Suppose we need the density of Si4GeC3 (P-43m) to be 3.76 g/cm³, within 0.01 g/cm³. We find the biaxial strain in the (001) plane that achieves this by calculating with PET-MAD-S 1.6 in UPET 0.3.1 at one setting after another. Runs were not possible at arbitrary settings. We could use -3, -2, -1 and 0 % and no others.

A first run at -3 % returns 3.81 g/cm³.

The result so far is too high. Since stretching a crystal usually lowers its density, the next setting should lie on the side that corrects this, so we ran -2 %, which gave 3.76 g/cm³. This meets the target within the tolerance, and the search stops here. All together, two runs were made.